### Finding the pressure that gives ZrTaSiGe (Pmm2) the wanted volume per atom

At which pressure does the volume per atom of ZrTaSiGe (Pmm2) reach 16.26 Å³, within 0.08 Å³? We answer this with calculations using MS2 in VASP 6.6.1. The available settings are 0, 4, 8 and 16 GPa, and runs can only be done at these values.

The first run, at 0 GPa, gives 17.12 Å³. So far the value is too high. Here some physics helps: pressure lowers the volume per atom. Following that, we try 8 GPa and get 16.25 Å³. Good, that lies within the tolerance of the target value. The search ends here. Between the runs, the value should pass 16.26 Å³ at about 7.91 GPa, if we interpolate.